# Finding the strain along [001] under uniaxial stress that gives ScNbO4 (Pmn2_1) the minimum direct gap we want

We want the strain along [001] under uniaxial stress at which the minimum direct gap of ScNbO4 (Pmn2_1) reaches 2.581 eV, within 0.005 eV, and we find it with PBEsol calculations in VASP. The settings we can actually compute are -3, -2, -1 and 0 %, and that is the full list.

At 0 %, our first calculation gives 2.603 eV. Starting at an end of the range, we get a value that is too high. That leaves one direction to search in. -1 % comes next and gives 2.578 eV. Close enough: the result sits within the tolerance, so the search ends here. Reading between the runs, we'd reach exactly 2.581 eV at about -0.88 %.